**Tuning the density of Na4IrO4 (I4/m) by pressure**

The question here is at which pressure the density of Na4IrO4 (I4/m) comes within 0.05 g/cm³ of 5.70 g/cm³. I answered it with PBE calculations in CP2K 2026.2. I can only run the calculation at the following settings: 0, 5, 10 and 15 GPa.

My first run was at 0 GPa, and the result is 4.74 g/cm³. The current value is too low. From physics, pressure raises the density. The next setting is therefore 5 GPa, and there the value is 5.16 g/cm³.

A straight line through the last two runs reaches the target at about 11.4 GPa. The nearest setting available is 10 GPa, which gives 5.45 g/cm³. Drawing a straight line through the last two points puts the target at about 14.3 GPa. At 15 GPa, the closest available setting, the result is 5.70 g/cm³. This is within the tolerance, so I ended the search here.